The biaxial strain in the (001) plane at which Si7Ge (P-43m) reaches a target density

The question is which biaxial strain in the (001) plane gives Si7Ge (P-43m) a density of 2.82 g/cm³, within 0.01 g/cm³. It is answered by calculations with PBE, carried out in the unnamed code. Calculations are available only at the following settings: -3.6, -2.4, -1.2 and 0 %.

At 0 %, the first run yields 2.69 g/cm³. It is known that stretching a crystal usually lowers its density. With the current value too low, the next run therefore uses -1.2 % and returns 2.73 g/cm³. On a straight line through the two latest runs, the target falls at about -3.9 %. At -3.6 %, the nearest setting, the value is 2.82 g/cm³. This value is acceptable, being within the tolerance, and the search concludes with three runs in all.